# Searching among crystals that contain antimony for a crystal with a target volume per atom

Out of 15 crystals that contain antimony we seek one whose volume per atom is 28.93 Å³ to within 0.70 Å³, computing the volume per atom for one candidate at a time with PET-MAD-S 1.6 in UPET 0.3.1.

For every candidate, the mean atomic mass is known in advance:

| candidate | mean atomic mass (u) |
|---|---|
| Al2InSb2As (I-4m2) | 81.2 |
| Ga2In3Sb4As (Cm) | 104.6 |
| Ga3In2SbAs4 (R3m) | 86.0 |
| Ga2In3SbAsP3 (Pm) | 77.4 |
| AlIn3Sb2P2 (Amm2) | 84.6 |
| KZnSb (P-6m2) | 75.4 |
| Ta3SbO10 (P4mm) | 58.9 |
| GaIn4Sb3P2 (Cm) | 95.6 |
| GaSbAsP (R3m) | 74.3 |
| Al2GaIn2Sb5 (R3m) | 96.2 |
| TiNbSbO6 (P-1) | 39.8 |
| BiSb (R3m) | 165.4 |
| AlGa5Sb3P3 (Cm) | 69.5 |
| GaBSbN (Pmn2_1) | 54.1 |
| Al3Ga4InSb8 (R3m) | 90.5 |

The choice of candidates is guided by a trend seen in earlier results for crystals that contain antimony: where the mean atomic mass is higher, the volume per atom is mostly larger as well.

Candidate 1 is GaBSbN, giving 14.76 Å³.

Because the last result falls short of the target, Ga2In3Sb4As is taken next for its higher mean atomic mass of 104.6 u. Its result is 31.07 Å³.

The straight line through the two latest results reaches the target at a mean atomic mass near 98.0 u, so Al2GaIn2Sb5, at 96.2 u the nearest remaining choice, is calculated next. It gives 31.53 Å³.

With Al2GaIn2Sb5 the value moved away from the target, contrary to the rule of thumb. The mean atomic mass evidently does not decide everything, and the search goes on. Since the value is too high, the next crystal should have a lower mean atomic mass. The choice is AlIn3Sb2P2, at 84.6 u, and it yields 28.64 Å³.

This crystal is the one that was looked for, so the search ends here.